This report tracks a search for the biaxial strain in the (010) plane that brings the volume per atom of NiSi (Pnma) to 12.048 Å³ within 0.004 Å³, using MACE-MPA-0 in MACE. At present, runs can be done only at -3, -2, -1 and 0 %.

Starting at -2 % gives 12.022 Å³.

So far the result is too low, and stretching a crystal usually gives it more volume. The search therefore moves to -1 %, giving 12.048 Å³.

This is within tolerance of the target, so the search ends.